The lattice parameter a of CaMg2As2 (P-3m1) as a function of the pressure

The aim here is to find the pressure at which CaMg2As2 (P-3m1) has a lattice parameter a of 4.3646 Å, to within 0.0040 Å, using LAK in VASP 6.6.1. Runs can be carried out at 0, 1, 2, 3 and 4 GPa but not in between or beyond these settings.

The search begins at 1 GPa, with a result of 4.3392 Å. It is well established that pressure usually shortens the lattice parameters. With the current value too low, the sensible next choice is 0 GPa, and it yields 4.3623 Å. That is within the tolerance, so the search stops here.